Calculations with PBE in VASP are used to determine the biaxial strain in the (0001) plane at which Co2Ni2RuSi10 (R-3m) reaches a mean nearest-neighbour distance of 2.321 Å, allowing a deviation of 0.001 Å. Calculations are available only at -2, -1, 0, +1 and +2 %, so the answer can be given only in terms of these settings.

The first setting tried is 0 %, which gives 2.313 Å. It is established that stretching a crystal usually moves its atoms apart. As the value found up to this point is too low, the search continued at +2 %, where the calculation gave 2.327 Å. A straight line through the last two runs reaches the target at about +1.1 %. The nearest available setting is +1 %, which gives 2.321 Å. This falls within the tolerance around the target of 2.321 Å, so the search closes after three runs.

The runs described above are collected in the table below, in the order in which they were carried out.

| strain (%) | mean nearest-neighbour distance (Å) |
|---|---|
| 0 | 2.313 |
| 2 | 2.327 |
| 1 | 2.321 |